Selecting among crystals that contain oxygen by elastic constant C13

Out of 12 crystals that contain oxygen, one with an elastic constant C13 of 65.0 GPa is wanted, within 3.0 GPa. The elastic constant C13 of each candidate is calculated separately, with SevenNet-0 in SevenNet. Previous calculations provide the volume per atom for all candidates, summarised here.

| candidate | volume per atom (Å³) |
|---|---|
| GaHgSn2O6 (R3) | 12.7 |
| La2Ti3PdO10 (I-4m2) | 12.6 |
| MgMnO3 (R-3) | 10.1 |
| TaNbPb2O6 (P4/mmm) | 13.8 |
| In2CO (P3m1) | 16.9 |
| ScAlIn2O6 (P-6m2) | 12.3 |
| CaOsSeO2 (P4/mmm) | 16.1 |
| CsLaPb2O6 (P4/mmm) | 16.2 |
| MgCdCu2O4 (P3m1) | 12.6 |
| NaInO (P4/mmm) | 17.4 |
| Cs6IBrO2 (P4/mmm) | 40.7 |
| Ba3Sn2O7 (I4/mmm) | 16.1 |

In earlier results for crystals that contain oxygen, the volume per atom and the elastic constant C13 mostly move in opposite directions, so that a larger volume per atom tends to mean a lower elastic constant C13. The candidates are picked with this in mind.

Starting with TaNbPb2O6, the calculated elastic constant C13 is 94.1 GPa. This is too high, so the next candidate has a larger volume per atom: NaInO, whose volume per atom is 17.4 Å³. It gives 16.7 GPa. Since the value is too low, the next choice is CaOsSeO2, with a smaller volume per atom of 16.1 Å³. The result is 66.0 GPa. This is the crystal the search was looking for.